We searched for the biaxial strain in the (111) plane that brings the minimum direct gap of AlAs (zinc blende) to 1.97 eV within 0.01 eV, calculating each setting with PBE in FLEUR. All structures were relaxed with PBEsol before these calculations. Calculations are available only at -0.8, 0, +0.8 and +1.6 %, so the answer is limited to these settings.

We started at 0 %, which gives 1.95 eV. The value is below the target, but a single run gives no direction, so we tried −0.8 % next and obtained 2.00 eV. The search ends without a match. The settings −0.8 % and 0 % are neighbours, and the target of 1.97 eV falls between their results, yet both miss the tolerance. The closest result, 1.95 eV, comes from 0 %. Interpolating linearly between the two suggests about −0.32 %.